The aim is to find the biaxial strain in its plane at which SnSO4 (single layer) has a film height of 4.911 Å (tolerance 0.005 Å). Calculations were run with PET-OMat-S+D3(BJ) in UPET. The available settings are limited to -1, -0.5, 0, +0.5 and +1 %.

Starting at 0 %, the value obtained is 4.937 Å. Being too high, the first result leaves the direction open. A second run at +0.5 % returns 4.912 Å. The value is accepted, being within the tolerance, and the search ends.